To find which of 9 crystals that contain sulfur reaches a band gap of 2.1 eV, to within 0.1 eV, the candidates go through HSE06 calculations in VASP 6.6.1 one at a time. The atomic positions and cell shapes were taken from r2SCAN relaxations done beforehand.

The mean atomic mass of every candidate is already known and listed below.

| candidate | mean atomic mass (u) |
|---|---|
| Al2SeS2 (Imm2) | 39.41 |
| ZnPbSeS (P4/mmm) | 95.90 |
| Cd3SeS2 (Imm2) | 80.05 |
| MgZnSeS (R3m) | 50.18 |
| SnS2 (Fd-3m) | 60.94 |
| Pb5Se3S2 (C2/m) | 133.70 |
| Zn2Cd2TeS3 (R3m) | 72.42 |
| RbIrS2 (R-3m) | 85.45 |
| Zn3HgSeS3 (P3m1) | 71.49 |

Among crystals that contain sulfur, a higher mean atomic mass has mostly gone with a smaller band gap in earlier results, and the search uses this to pick candidates.

Calculated first, ZnPbSeS yields a band gap of 0.0 eV. Since the result is too low, the search turns to Al2SeS2, whose mean atomic mass is lower at 39.41 u. Its result is 2.2 eV. This is the crystal the search was looking for, found after two runs.